The aim of this part was to find the share of Ga replaced by Al at which the formation energy of GaInSeS (Pm) reached −0.5685 eV/atom, within 0.0030 eV/atom. To answer this, calculations were run with PBE+D3(BJ) in Quantum ESPRESSO. We were able to run the calculations at 0, 25, 50, 75 and 100 % and at no other settings.

At 25 %, the first calculation gave −0.5883 eV/atom. The value was below the target. Since one run could not show the direction, a second run was made at 0 %, which gave −0.5696 eV/atom. With −0.5696 eV/atom at 0 %, the target was met after two runs.